Which of 16 crystals of space group P-6m2 that contain tungsten has a mean nearest-neighbour distance of 2.72 Å, within 0.02 Å, is determined by calculating the mean nearest-neighbour distance of one candidate at a time with PBEsol in the unnamed code. Known values of the mean atomic mass are available for all candidates and are given in the following table.

| candidate | mean atomic mass (u) |
|---|---|
| TiWSi2 | 72 |
| TaWMoAs3 | 114 |
| WMoN2 | 77 |
| VW3N4 | 82 |
| ZrWGe2 | 105 |
| HfAlW | 130 |
| HfAlWC | 100 |
| HfWN2 | 98 |
| Pt3Ru3W2 | 157 |
| W2MoN3 | 84 |
| AlRuWC | 81 |
| TiAlWC | 68 |
| W2SiB | 102 |
| WMo7N8 | 60 |
| ZrAlWC | 79 |
| Ir3Ru3W2 | 156 |

Within crystals of space group P-6m2 that contain tungsten, earlier results associate a higher mean atomic mass mostly with a larger mean nearest-neighbour distance, which guides the choice.

1. The first calculation, for AlRuWC, gives 2.23 Å.
2. As the result lies below the target, Ir3Ru3W2 is chosen next for its higher mean atomic mass of 156 u. It yields 2.69 Å.
3. The result is too low. The next candidate therefore has a higher mean atomic mass: Pt3Ru3W2, at 157 u, which gives 2.70 Å.

The result agrees with the target of 2.72 Å within the tolerance, and this crystal is therefore the one that was sought.